# Finding the pressure that gives Zn2SeS (P3m1) the wanted lattice parameter a

Using Stillinger-Weber in LAMMPS 22 Jul 2025, we look for the pressure at which Zn2SeS (P3m1) has a lattice parameter a of 3.888 Å, give or take 0.002 Å. The settings we can compute are limited to 0, 1, 2 and 3 GPa.

The first run, at 0 GPa, gives 3.920 Å. So far the result is too high. We know that pressure usually shortens the lattice parameters, and that points the search toward 1 GPa. The run with 1 GPa gave 3.904 Å. The linear estimate from the last two runs is about 2.0 GPa. The nearest setting we can use is 2 GPa, and it gives 3.889 Å. This is close enough to the target of 3.888 Å, and the search ends after three runs.

All of the runs mentioned above are gathered in the following table, in the order they were made.

| pressure (GPa) | a (Å) |
|---|---|
| 0 | 3.920 |
| 1 | 3.904 |
| 2 | 3.889 |